### Screening films that contain gallium by electron affinity

Here we search 11 films that contain gallium for an electron affinity of 4.015 eV, to within 0.040 eV. Each candidate is calculated in turn with PBE+D3(BJ), using GPAW. The structures used here had been relaxed beforehand with a different method, PBEsol.

Each candidate's band gap is available from earlier work, summarised here:

```
candidate          crystal structure    film  band gap (eV)
Al3GaP4(010)                      Cm   7.7 Å           1.93
AlGa2As2P(11-20)                P3m1   7.9 Å           1.09
GaIn2P3(100)                   I-4m2   4.0 Å           1.54
LiGaS2(10-10)                  P-3m1  18.3 Å           1.43
Li3AlGa2O6(010)                 C2/m   8.6 Å           2.70
Ga2AsP(110)                    I-42d  17.7 Å           0.99
AlGa4InAs2P4(010)                 Cm  17.8 Å           0.82
GaAlSb2(11-20)                   R3m   4.3 Å           1.26
GaSb(10-10)                 wurtzite   3.7 Å           1.22
AlGaInP3(010)                   Imm2   9.9 Å           0.94
AlGa2SbAs2(11-20)               P3m1   8.2 Å           0.84
```

Previous results for films that contain gallium point to a simple pattern. Where the band gap is larger, the electron affinity is mostly smaller, and the search follows that.

1. The first candidate is GaSb(10-10), with an electron affinity of 3.682 eV.
2. Too low, so the next pick has a smaller band gap. That is AlGa2SbAs2(11-20), at 0.84 eV, and it comes out at 4.051 eV.

That is a match, which ends the search after two runs.